A formation energy of -1.922 eV/atom, within 0.080 eV/atom, is sought among 12 crystals of three elements. The formation energy of each candidate is obtained separately from an r2SCAN calculation in the unnamed plane-wave code.

Values of the mean nearest-neighbour distance from earlier calculations are available for all candidates and are shown below.

<table>
<tr><th>candidate</th><th>mean nearest-neighbour distance (Å)</th></tr>
<tr><td>Ir3RuO8 (Immm)</td><td>1.9533</td></tr>
<tr><td>Sc3HfCu8 (R3m)</td><td>2.5960</td></tr>
<tr><td>Ca3GeP (Pm-3m)</td><td>2.9063</td></tr>
<tr><td>Al3CoNi2 (P-3m1)</td><td>2.4503</td></tr>
<tr><td>Mg5ZnAl2 (Amm2)</td><td>2.9521</td></tr>
<tr><td>Nb2CN (P-6m2)</td><td>2.1959</td></tr>
<tr><td>In2AuSb3 (P-3m1)</td><td>2.9061</td></tr>
<tr><td>ZrNb5N6 (P-6m2)</td><td>2.2113</td></tr>
<tr><td>LaAl3Ag (I4mm)</td><td>2.7072</td></tr>
<tr><td>RbGaTe2 (P6_3/mmc)</td><td>3.0720</td></tr>
<tr><td>CuPt4Ir (I422)</td><td>2.5627</td></tr>
<tr><td>TiSi2O6 (C2)</td><td>1.6392</td></tr>
</table>

Earlier results for crystals of three elements point to a tendency for the formation energy to be higher when the mean nearest-neighbour distance is larger, and the search makes use of this.

The crystal Nb2CN comes first, and its formation energy turns out to be -0.967 eV/atom. To bring the result down, a crystal with a smaller mean nearest-neighbour distance is needed, and TiSi2O6, with a mean nearest-neighbour distance of 1.6392 Å, gives -3.072 eV/atom. The last two results, taken on a straight line, point to a mean nearest-neighbour distance of about 1.9433 Å, so Ir3RuO8 is chosen, whose mean nearest-neighbour distance of 1.9533 Å is closest among those left. It gives -1.015 eV/atom. The search ends here without a match. Taken together, the results so far and the rule that guided the search place the mean nearest-neighbour distance of the wanted crystal between 1.6392 Å and 1.9533 Å, yet none of the untried candidates falls in that range. The closest value found was that of Ir3RuO8, at -1.015 eV/atom.